The question addressed here is at which biaxial strain in the (010) plane the density of TiMo6 (Fmmm) comes to 9.628 g/cm³, allowing a deviation of 0.010 g/cm³. Calculations with PBEsol, run in VASP, are used to answer it. Calculations in this data set can be run only at -2.4, -1.6, -0.8 and 0 %, and no intermediate settings are available.

The initial run is made at -2.4 % and gives 9.890 g/cm³. The result up to here was too high. Given that stretching a crystal usually lowers its density, the appropriate next setting was -1.6 %, and it gave 9.803 g/cm³. From a straight line through the previous two points, the target should lie at about +0.01 %. The run at 0 %, the closest setting available, returns 9.633 g/cm³. With this the search was complete, since the result is within the tolerance.